From a set of 12 crystals that contain molybdenum, a crystal with a formation energy of -0.7159 eV/atom, allowing a deviation of 0.0200 eV/atom, is to be found. Each candidate is calculated individually in VASP at the PBE+D3(BJ) level. For each candidate, the mean nearest-neighbour distance obtained in earlier calculations is shown below.

| candidate | mean nearest-neighbour distance (Å) |
|---|---|
| Mo2TeSeS2 (R3m) | 2.48 |
| VMoTe3S (P3m1) | 2.59 |
| NbMoS4 (C2/m) | 2.42 |
| TaMo3Se8 (Imm2) | 2.54 |
| Mo3SnS8 (Imm2) | 2.42 |
| Mo3SnSe8 (Imm2) | 2.55 |
| Mo2Se3S (P3m1) | 2.49 |
| MoSe2 (P2_1/m) | 2.54 |
| WMoP2F2 (P-6m2) | 2.40 |
| WMoSe4 (C2/m) | 2.53 |
| VMo3S8 (Pmm2) | 2.37 |
| ReMo3Se8 (Imm2) | 2.52 |

Among crystals that contain molybdenum, earlier results show that the formation energy is mostly higher where the mean nearest-neighbour distance is larger. The candidates are chosen with this in mind.

As the first candidate, NbMoS4 is calculated, and its formation energy comes out as -1.0764 eV/atom.

A larger mean nearest-neighbour distance is sought in the next candidate because the last result lies below the target. This leads to TaMo3Se8, with 2.54 Å, which gives -0.7028 eV/atom.

With this result inside the tolerance, the crystal is identified as the one sought, after two runs.